# Setting biaxial strain in the (0001) plane so that MnBi (NiAs type) has the wanted density

AM05 calculations in SIESTA are used to find the biaxial strain in the (0001) plane at which MnBi (NiAs type) has a density of 9.959 g/cm³, to within 0.030 g/cm³. Runs are limited to -1.2, 0, +1.2 and +2.4 %.

Run 1 at +1.2 % yields 9.865 g/cm³. The value so far is too low. Since stretching a crystal usually lowers its density, the next setting is 0 %, which gives 10.022 g/cm³. The target of 9.959 g/cm³ falls between the results of two adjacent settings, 0 % and +1.2 %. Both miss the tolerance, so the search stops without a match. The best available is 0 % at 10.022 g/cm³. A linear estimate places the target at about +0.5 %.